## Finding the biaxial strain in the (10-10) plane that gives MnCO3 (R-3c) a chosen volume per atom

For MnCO3 (R-3c), the question is at which biaxial strain in the (10-10) plane the volume per atom reaches 10.15 Å³, within 0.01 Å³. Calculations with r2SCAN in VASP answer it one run at a time. The calculations can only be carried out at a fixed set of settings, namely -1.5, -1, -0.5 and 0 %.

The search opens at 0 %, with a result of 10.21 Å³. The value so far is too high. Since stretching a crystal usually gives it more volume, the next setting to try is -1 %, on the side this points to. It gives 10.09 Å³. A straight line through the last two runs reaches the target at about -0.50 %. The nearest available setting is -0.5 %, which gives 10.15 Å³. This is close enough to the target of 10.15 Å³, so the search stops after three runs.